Question: which of the 13 crystals that contain oxygen has a band gap of 1.73 eV, within 0.09 eV? The band gap is calculated with PBEsol0 in VASP 6.6.1, one candidate at a time. The geometries used here come from a relaxation with PBEsol. The table gives the known mean atomic mass of each candidate.

| candidate | mean atomic mass (u) |
|---|---|
| HfSnPb4Sb2O13 (Cm) | 75.12 |
| ZrGeO4 (Cmmm) | 37.98 |
| TaBiO4 (Cmmm) | 75.65 |
| YSc2InO6 (R32) | 38.96 |
| SiGeO4 (P2_1) | 27.45 |
| La3ReO8 (Cmcm) | 60.91 |
| Bi2SeO2 (I4/mmm) | 105.79 |
| NdClO (Cmme) | 65.23 |
| SnSiO4 (P2_1) | 35.13 |
| Ba2CaTi4PbO12 (I4/mmm) | 45.27 |
| BaSrHfTiO6 (Pmm2) | 54.73 |
| HfSiO4 (Cmmm) | 45.10 |
| Sr2ScNbO6 (Amm2) | 40.91 |

The choice is guided by earlier results for crystals that contain oxygen, in which those with a higher mean atomic mass mostly have a smaller band gap.

1. For Ba2CaTi4PbO12, the first candidate, the band gap is 3.76 eV.
2. The result exceeds the target. Next: HfSnPb4Sb2O13, whose mean atomic mass is higher (75.12 u). Result: 3.11 eV.
3. Too high. Next candidate, higher in mean atomic mass: Bi2SeO2 (105.79 u), with 1.76 eV.

This meets the target of 1.73 eV, so the search ends with this crystal.